The task is to find, among 15 crystals that contain arsenic, a crystal whose estimated Vickers hardness is 4.0 GPa within 0.1 GPa. Calculations with SevenNet-l3i5 in SevenNet treat one candidate after another.

For each candidate, the mean nearest-neighbour distance is already known from previous calculations:

| candidate | mean nearest-neighbour distance (Å) |
|---|---|
| Al2Ga2As3P (Fmm2) | 2.4212 |
| Al4SbAsP2 (Pmm2) | 2.4514 |
| Ga4Sb2AsP (Pm) | 2.4794 |
| Al3GaInAs5 (Cm) | 2.5025 |
| Ga5AsP4 (R3m) | 2.3890 |
| Al3AsP2 (P3m1) | 2.3910 |
| Al3SbAs2 (Cm) | 2.5356 |
| Al2In4As3P3 (P3m1) | 2.5322 |
| In6As4PN (Pmm2) | 2.4875 |
| In6SbAs3P2 (Pm) | 2.6476 |
| B5SbAs4 (R3m) | 2.0923 |
| Ga2In3As5 (Imm2) | 2.5599 |
| Al2In2Sb3As (Pmm2) | 2.6669 |
| Al2SbAs (P-4m2) | 2.5716 |
| Al3As2P (I-4m2) | 2.4303 |

Earlier results for crystals that contain arsenic show that those with a larger mean nearest-neighbour distance mostly have a lower estimated Vickers hardness. This guides the choice among the candidates. The calculation for Ga5AsP4, the first candidate, gives 5.6 GPa. To lower the result, we choose Al2In4As3P3, whose mean nearest-neighbour distance of 2.5322 Å is larger. The calculation gives 4.5 GPa. A straight line through the last two results puts the target at a mean nearest-neighbour distance of about 2.5973 Å. Of the remaining candidates, Al2SbAs comes nearest, with 2.5716 Å, and it gives 3.4 GPa. The last two results, joined by a straight line, reach the target at a mean nearest-neighbour distance of about 2.5501 Å. Next comes Ga2In3As5, the closest left at 2.5599 Å, which gives 3.8 GPa. The last value is too low. A smaller mean nearest-neighbour distance points to Al3SbAs2, at 2.5356 Å, which gives 4.0 GPa. Its value matches the target of 4.0 GPa within the tolerance, so this is the crystal the search looked for.